Which of 12 crystals that contain scandium has a Young's modulus of 113 GPa, within 10 GPa? We calculate the Young's modulus for one candidate at a time with PET-OMat-S in UPET.

Earlier calculations give the mean nearest-neighbour distance for every candidate. These values are collected in the following table.

| candidate | structure | mean nearest-neighbour distance (Å) |
|---|---|---|
| ScZr3N | Cmcm | 2.400 |
| Y2ScAlN4 | R-3m | 2.277 |
| ScIr3 | Cu3Au type | 2.790 |
| Lu3Sc5Se | P-62m | 3.035 |
| ScAl2InN4 | P2/m | 2.122 |
| Sc4InN5 | Immm | 2.245 |
| ScAl2GaN4 | Cm | 1.935 |
| Y3Mg4Sc | Im-3m | 3.249 |
| ScNbRu2Si2 | Pmn2_1 | 2.535 |
| YScN2 | I4_1/amd | 2.296 |
| YScAl2N4 | R3m | 2.179 |
| GdScIr4 | F-43m | 2.805 |

Earlier results for crystals that contain scandium show that those with a larger mean nearest-neighbour distance mostly have a lower Young's modulus. This guides the choice of the next candidate.

1. The search begins with GdScIr4, which gives 204 GPa.
2. This is too high, so the next candidate has a larger mean nearest-neighbour distance: Y3Mg4Sc, with 3.249 Å. It gives 57 GPa.
3. The last two results, joined by a straight line, point to a mean nearest-neighbour distance near 3.080 Å. Running Lu3Sc5Se, whose mean nearest-neighbour distance of 3.035 Å is the nearest among those left, gives 75 GPa.

The earlier results narrow the wanted mean nearest-neighbour distance to the range from 2.805 Å to 3.035 Å. None of the candidates not yet computed lies inside it, so the search stops here. The result closest to 113 GPa was that of Lu3Sc5Se, 75 GPa.